Our question concerns SrSi2 (I4_1/amd): what biaxial strain in the (110) plane brings its mean nearest-neighbour distance to 2.61 Å, give or take 0.01 Å? To find out, we run PET-OMat-S calculations in UPET 0.3.1. The calculations in this exercise can only be run at the following settings: -3, -1.5, 0, +1.5 and +3 %.

As a starting point we take −1.5 %, and the result is 2.59 Å. Since the value is too low and stretching a crystal usually moves its atoms apart, there is no need to test settings on the other side. The next run, at 0 %, produces 2.61 Å. That is close enough to the target of 2.61 Å, and the search stops after two runs.